It is to be determined at which thickness of a film with (11-20) faces the ionisation energy of AlIn3P4 (P3m1) is 5.31 eV, with a tolerance of 0.01 eV. RPBE calculations in SIESTA are used for this. Before the values were calculated, the structures were relaxed with PBEsol. Runs are possible at 4.1, 6.1, 8.1 and 10.2 Å and at no other settings.

A first run was made at 8.1 Å, giving 5.28 eV.

As the value is too low and the direction could not yet be judged, a second run was carried out at 6.1 Å. A value of 5.31 eV was obtained.

As the target is reached within the tolerance, the search is stopped. Two runs were made in all.